Finding the pressure at which Na5LiSe6 (P-62m) reaches a wanted mean nearest-neighbour distance

We look for the pressure at which Na5LiSe6 (P-62m) has a mean nearest-neighbour distance of 2.718 Å (to within 0.003 Å), using LDA in SIESTA 5.4.2. Runs can be performed at 0, 1.5, 3, 4.5 and 6 GPa, but not at any intermediate setting.

A first run at 3 GPa gives 2.688 Å.

So far the value is too low. We know that pressure usually brings the atoms closer together, so the search continues with 0 GPa and obtains 2.718 Å. The result falls within the tolerance, and no further runs are needed.